## Strain along [100] under uniaxial stress as a means of fixing the mean nearest-neighbour distance of Nb2Mo5 (Fmmm)

Aim: to find the strain along [100] under uniaxial stress at which the mean nearest-neighbour distance of Nb2Mo5 (Fmmm) reaches 2.6984 Å, within 0.0009 Å. Method: PBEsol calculations in VASP. Calculations can be carried out at the following settings only: -2, -1, 0, +1 and +2 %.

An initial run at 0 % returns 2.7024 Å. At this stage the result is too high, and stretching a crystal usually moves its atoms apart. Setting -2 % is therefore run next. It gives 2.6937 Å.

On a linear estimate the target lies at about -0.9 %. Of the settings available, -1 % is nearest. It gives 2.6979 Å. This meets the target of 2.6984 Å within the tolerance, and the search stops here.